## A screen of crystals with the rock-salt structure by minimum direct gap

To find which of 12 crystals with the rock-salt structure reached a minimum direct gap of 6.25 eV, within 0.20 eV, candidates were calculated singly with HSEsol in VASP. The structures used here had first been relaxed with PBE. Before the search, the mean atomic mass was on hand for all candidates:

```
candidate  mean atomic mass (u)
GaN                        41.9
CdS                        72.2
MgO                        20.2
PbTe                      167.4
RbCl                       60.5
GeTe                      100.1
CsCl                       84.2
BaTe                      132.5
KCl                        37.3
PbSe                      143.1
ScN                        29.5
SnTe                      123.2
```

This rule held for crystals with the rock-salt structure in earlier results: those with a higher mean atomic mass mostly had a smaller minimum direct gap. It shaped the order of the search.

The first candidate was BaTe, with a minimum direct gap of 2.69 eV. With the result too low, the next pick was RbCl, whose mean atomic mass was lower at 60.5 u. It gave 6.02 eV. Joining the last two results with a straight line suggested a mean atomic mass near 55.5 u. GaN, at 41.9 u, was the nearest remaining choice and gave 3.66 eV. Contrary to the rule of thumb, GaN took the value further from the target. The mean atomic mass alone did not decide the outcome, and the search continued. Since the value was below the target, MgO was tried next, with a lower mean atomic mass of 20.2 u. The result was 6.07 eV. With that result, the search had found its crystal after four runs.